I wanted to find out which of 11 films with (110) faces had an ionisation energy of 4.45 eV, within 0.09 eV. The candidates were calculated one at a time with PBE in SIESTA 5.4.2. The atomic positions and cell shapes came from an earlier relaxation with PBEsol. From earlier calculations, the band gap of every candidate was already known. These values are listed below.

```
candidate         crystal structure             film  band gap (eV)
Na3Li3I2Cl4(110)               P2/m            3.5 Å          4.006
LuAuSn(110)            half-Heusler            4.6 Å          0.382
Pb4Se3S(110)                 P4/mmm           15.1 Å          0.716
ZnSiAs2(110)                  I-42d            7.9 Å          0.627
InCuSe2(110)                  I-42d            6.1 Å          0.724
Ge(110)                        Ia-3  7.4 Å, H-capped          0.639
Sc3AlInN5(110)                 I4mm            6.7 Å          0.994
AlGaO3(110)                    C2/m           11.6 Å          1.945
MgO(110)                  rock salt           14.9 Å          2.217
Mg2ZnCdO4(110)                 P4mm           11.0 Å          1.175
YAuPb(110)             half-Heusler            4.8 Å          0.479
```

For films with (110) faces, earlier results had shown that a larger band gap mostly went with a higher ionisation energy. The next candidate was chosen with this in mind.

The first candidate was AlGaO3(110), with a calculated ionisation energy of 5.81 eV.

The value was too high. The next candidate therefore had a smaller band gap: YAuPb(110), with 0.479 eV, which gave 3.57 eV.

A straight line through the last two results put the target at a band gap of about 1.055 eV. Of the remaining candidates, Sc3AlInN5(110) came closest, with 0.994 eV, and it gave 3.63 eV.

Because the result was too low, the search turned to a larger band gap. Mg2ZnCdO4(110), with a band gap of 1.175 eV, gave 4.49 eV.

This was the crystal that was being looked for, so the search ended.